Crystals that contain ruthenium screened for a given elastic constant C13

Among 12 crystals that contain ruthenium, we looked for a crystal with an elastic constant C13 of 149.24 GPa, within 3.00 GPa. Each candidate was calculated separately with PBEsol in VASP. Earlier calculations had given the formation energy for every candidate. The values were as follows.

```json
[
  {"candidate": "AlRu", "structure": "NiAs type", "formation energy (eV/atom)": -0.3547},
  {"candidate": "Ti3AlRu2", "structure": "P4/mmm", "formation energy (eV/atom)": -0.5987},
  {"candidate": "Pt3Ru3W2", "structure": "P-6m2", "formation energy (eV/atom)": -0.1940},
  {"candidate": "TiTaAlRu", "structure": "P4mm", "formation energy (eV/atom)": -0.3199},
  {"candidate": "RuBiO3", "structure": "R3c", "formation energy (eV/atom)": -1.0360},
  {"candidate": "Al4CoRh2Ru", "structure": "P4mm", "formation energy (eV/atom)": -0.8720},
  {"candidate": "Ti2RuC", "structure": "P6_3/mmc", "formation energy (eV/atom)": -0.6104},
  {"candidate": "HfRuN2", "structure": "P4/mmm", "formation energy (eV/atom)": -0.7662},
  {"candidate": "TaAl3Ru2", "structure": "P4mm", "formation energy (eV/atom)": -0.5350},
  {"candidate": "NbPtRu2", "structure": "P4/mmm", "formation energy (eV/atom)": -0.4104},
  {"candidate": "TaNb2Ru2W", "structure": "P4mm", "formation energy (eV/atom)": -0.2003},
  {"candidate": "NbCo2Ru", "structure": "P4/mmm", "formation energy (eV/atom)": -0.1772}
]
```

For crystals that contain ruthenium, earlier results had shown that the formation energy and the elastic constant C13 mostly rose together, with a higher formation energy giving a higher elastic constant C13. We relied on this when choosing.

We started with HfRuN2, which gave 140.63 GPa. Since the value was too low, the next candidate had a higher formation energy. This was Ti3AlRu2, with a formation energy of -0.5987 eV/atom, and it gave 149.93 GPa. This was the crystal in question, found after two runs.